### Matching a required density within crystals that contain nickel

For 9 crystals that contain nickel I look for a density of 8.13 g/cm³, allowing 0.30 g/cm³. The density is calculated in VASP with PBE, one candidate after another. Each candidate's mean atomic mass is given below. These values are known before the search starts.

```
candidate       structure  mean atomic mass (u)
Fe3Ni          Cu3Au type                 56.56
MgNi2O4            spinel                 29.38
Co2Ni4PtIrSi8          Pm                 60.29
Ni2SbAs             P-6m2                 78.52
CoNiSi2P2             R3m                 39.29
Ni3Pd                Cmmm                 70.62
Fe2Ni2PdPt3          Pmm2                115.09
MgNi2O4            I4_1/a                 29.38
FeNiPt               Imm2                103.21
```

For crystals that contain nickel, earlier results show that a higher density mostly comes with a higher mean atomic mass. This guides my choice among the candidates. The first candidate is FeNiPt, and its density comes out as 13.22 g/cm³. Since the result lies above the target, I choose a candidate with a lower mean atomic mass. It is Fe3Ni (56.56 u), and the result is 8.10 g/cm³. This crystal meets the target of 8.13 g/cm³, so the search ends here.